### Search over strain along [001] under uniaxial stress for a target volume per atom of Al3As2P (I-4m2)

This search looked for the strain along [001] under uniaxial stress that brought the volume per atom of Al3As2P (I-4m2) to 22.915 Å³, within 0.020 Å³, using PET-OMat-S calculations in UPET. No runs were possible at settings other than 0, +1.2, +2.4 and +3.6 %.

At +2.4 %, the first result was 22.803 Å³.

The last value was too low. The next setting, +3.6 %, was taken from the side indicated by the fact that stretching a crystal usually gives it more volume, and the run gave 22.907 Å³.

That value was close enough to 22.915 Å³, and the search stopped there, having taken two runs.